Which of 10 crystals that contain magnesium has a Young's modulus of 69.0 GPa within 2.0 GPa? Candidates are calculated one at a time with PBEsol in VASP 6.6.1. Mean nearest-neighbour distance for each candidate, from earlier calculations:

| candidate | structure | mean nearest-neighbour distance (Å) |
|---|---|---|
| KMgCl3 | cubic perovskite | 2.6742 |
| MgZnSi2O6 | C2/c | 1.6903 |
| KMgScN2 | P-4m2 | 2.2952 |
| MgSiSe3 | R-3 | 2.4951 |
| Na2MgSnSe3S | Cm | 2.5477 |
| Mg3Sb2 | C2/m | 2.8732 |
| MgMnTeSe | Pmm2 | 2.5850 |
| Mg6TeSe3S2 | P3m1 | 2.5259 |
| MgCdGe2P4 | I-4 | 2.3826 |
| MgSiAs2 | Pna2_1 | 2.4121 |

Earlier results for crystals that contain magnesium show that a larger mean nearest-neighbour distance mostly goes with a lower Young's modulus. This guides the choice among crystals that contain magnesium. First run: MgCdGe2P4, giving 86.7 GPa. Since the value exceeds the target, Mg6TeSe3S2 is chosen next for its larger mean nearest-neighbour distance of 2.5259 Å. Result: 40.2 GPa. From a straight line through the two latest results, the target corresponds to a mean nearest-neighbour distance of about 2.4371 Å. The next candidate is MgSiAs2, at 2.4121 Å, with a result of 69.7 GPa. This crystal meets the target of 69.0 GPa within tolerance. The search ends after three runs.